The task is to find which of 14 films with (100) faces has a minimum direct gap of 5.73 eV, within 0.10 eV. For this, the minimum direct gap of one candidate after another is calculated with PBE, using VASP 6.6.1. The mean nearest-neighbour distance of each candidate is known from earlier calculations and is listed in the following table.

<table>
<tr><th>candidate</th><th>crystal structure</th><th>film</th><th>mean nearest-neighbour distance (Å)</th></tr>
<tr><td>Cs3Na6B3S2O7(100)</td><td>–</td><td>9 Å, S at the surface</td><td>1.969</td></tr>
<tr><td>Ta2O5(100)</td><td>Pmmn</td><td>9.7 Å</td><td>1.915</td></tr>
<tr><td>BaLaGaO4(100)</td><td>I4mm</td><td>9.9 Å</td><td>2.137</td></tr>
<tr><td>Cd3Se2S(100)</td><td>Imm2</td><td>4.3 Å</td><td>2.532</td></tr>
<tr><td>MgNb2O6(100)</td><td>P-42_1m</td><td>4.8 Å</td><td>1.858</td></tr>
<tr><td>MgTiO3(100)</td><td>C2/m</td><td>12.7 Å</td><td>1.872</td></tr>
<tr><td>Si2SnC3(100)</td><td>Imm2</td><td>6.5 Å</td><td>1.874</td></tr>
<tr><td>SiO2(100)</td><td>P4_12_12</td><td>5.1 Å</td><td>1.637</td></tr>
<tr><td>InCuSe2(100)</td><td>Pmn2_1</td><td>6.2 Å</td><td>2.456</td></tr>
<tr><td>Ga3Sb2P(100)</td><td>I-4m2</td><td>4.2 Å</td><td>2.491</td></tr>
<tr><td>LaZnSbO(100)</td><td>P4/nmm</td><td>8.5 Å</td><td>2.472</td></tr>
<tr><td>Cd3Br4F2(100)</td><td>I4/mmm</td><td>12.2 Å</td><td>2.443</td></tr>
<tr><td>AlIn2N3(100)</td><td>–</td><td>10 Å, In at the surface</td><td>1.980</td></tr>
<tr><td>MgCd4TeS4(100)</td><td>I-4m2</td><td>6.4 Å</td><td>2.527</td></tr>
</table>

For films with (100) faces, the mean nearest-neighbour distance and the minimum direct gap have mostly moved in opposite directions in earlier results: a larger mean nearest-neighbour distance went with a smaller minimum direct gap. The next candidate is chosen on this basis. A value of 1.87 eV is obtained for Cs3Na6B3S2O7(100), the first candidate. The value is too low. The next candidate is therefore MgNb2O6(100), whose mean nearest-neighbour distance of 1.858 Å is smaller, and 3.99 eV is found for it. A smaller mean nearest-neighbour distance should bring the value up, so SiO2(100) is chosen, with 1.637 Å. Its result is 5.69 eV. The crystal that was sought has thus been found.